Among 9 crystals that contain zinc, we seek one whose minimum direct gap equals 1.7 eV within 0.1 eV, evaluating the candidates one after another with PBE+D3 in Quantum ESPRESSO 7.5. All structures had previously been relaxed with PBE, a different method from the one used for the properties.

Each candidate's mean atomic mass, already known, appears in the table below.

| candidate | structure | mean atomic mass (u) |
|---|---|---|
| MgZn2O3 | Imm2 | 33.84 |
| MgZnO2 | R3m | 30.42 |
| ZnO | rock salt | 40.69 |
| Mg3ZnO4 | R-3m | 25.29 |
| Zn3Cd2Se2S3 | R3m | 67.51 |
| Zn4HgTeSe4 | Imm2 | 90.56 |
| Zn4CdS5 | I-4m2 | 53.42 |
| InGaZnO4 | R3m | 44.85 |
| ZnO | wurtzite | 40.69 |

Previous results for crystals that contain zinc suggest that their minimum direct gap mostly falls as the mean atomic mass rises, being smaller where the mean atomic mass is higher. This relation guided which candidates were tried.

The first candidate is Zn3Cd2Se2S3, whose minimum direct gap comes out as 0.7 eV. The value falls short of the target, so the next candidate has a lower mean atomic mass. This is InGaZnO4, with 44.85 u, and it gives 1.1 eV. To raise the result, we choose a crystal with a lower mean atomic mass, MgZn2O3 at 33.84 u, which gives 1.5 eV. A straight line through the last two results puts the target at a mean atomic mass of about 28.34 u. Of the remaining candidates, MgZnO2 comes closest (30.42 u), and it gives 1.7 eV. Since this result lies within the tolerance, the crystal is the one sought, and no further candidates were needed.